The target is a density of 3.746 g/cm³ for AlGa4P5 (R3m). A deviation of up to 0.007 g/cm³ is acceptable. We change the biaxial strain in the (0001) plane and calculate with PBEsol in VASP. Keep in mind that only a few settings are available. They are 0, +0.8, +1.6 and +2.4 %.

Let us start with +2.4 %. The result is 3.659 g/cm³. The current value is too low. Here the physics helps, since stretching a crystal usually lowers its density. The next setting is therefore +1.6 %. It gives 3.704 g/cm³. Let us use a straight line through the last two results. It suggests about +0.85 %. The closest setting we can run is +0.8 %. The result there is 3.749 g/cm³. We have hit the target within the tolerance. The search is over.